The aim is to identify the share of B replaced by Ga for which the band gap of InB2N3 (P6_3/mcm) equals 0.9 eV to within 0.1 eV. This is addressed by calculations with Quantum ESPRESSO 7.5 at the rev-vdW-DF2 level. Runs can be carried out at 0, 25, 50, 75 and 100 % and at no other settings.

At 50 %, a value of 1.4 eV is obtained.

This value is too high. Since a single run does not show in which direction the setting must be changed, a second calculation is performed at 0 %, which gives 2.3 eV.

A straight line through the last two results reaches the target at about 78 %. The nearest available setting, 75 %, gives 0.9 eV.

The target value, 0.9 eV, is thus reached within the tolerance, and the search was stopped.

The runs are summarized below in chronological order.

```
share replaced (%)  band gap (eV)
50                            1.4
0                             2.3
75                            0.9
```